### Candidates for a given effective hole mass among crystals that contain germanium

The question addressed is which of 11 crystals that contain germanium has an effective hole mass of 0.429 mₑ, within 0.040 mₑ. The effective hole mass is calculated one candidate at a time with PBE in GPAW 26.7.0. The crystal structures had been relaxed with rev-vdW-DF2 before these calculations were made.

Earlier calculations provide the band gap of every candidate, as shown below.

```json
[
  {"candidate": "Ge2PBr", "structure": "Pmn2_1", "band gap (eV)": 1.1},
  {"candidate": "Ge2SeS", "structure": "P2_1/m", "band gap (eV)": 0.9},
  {"candidate": "Ge3SnI8", "structure": "P-6m2", "band gap (eV)": 1.3},
  {"candidate": "Ge2Sb2S5", "structure": "P-3m1", "band gap (eV)": 0.4},
  {"candidate": "Sc4GeTe7", "structure": "P-3m1", "band gap (eV)": 0.4},
  {"candidate": "Ge3SnSe4", "structure": "Cm", "band gap (eV)": 0.7},
  {"candidate": "YGe2SbTe5", "structure": "P3m1", "band gap (eV)": 0.5},
  {"candidate": "ScGe2SbTe5", "structure": "P3m1", "band gap (eV)": 0.4},
  {"candidate": "Ge4Se3S", "structure": "Cc", "band gap (eV)": 0.7},
  {"candidate": "Ge3SnSe4", "structure": "Cc", "band gap (eV)": 0.7},
  {"candidate": "Ge3SnBr8", "structure": "P-6m2", "band gap (eV)": 1.7}
]
```

Earlier results for crystals that contain germanium show that those with a larger band gap mostly have a larger effective hole mass. This trend is used to guide the choice of candidates. A first calculation was made for Ge2Sb2S5, giving 0.361 mₑ. To bring the result up, a candidate with a larger band gap is needed. The next calculation is for YGe2SbTe5, with a band gap of 0.5 eV, and gives 0.169 mₑ. Contrary to the rule of thumb, YGe2SbTe5 gave a value further from the target, which shows that the band gap does not decide the matter alone. The search was then continued. Since the result was too low, Ge3SnSe4 (Cm) was chosen next for its larger band gap of 0.7 eV. A value of 0.409 mₑ was obtained. The target of 0.429 mₑ is met by this crystal, so the search is ended here.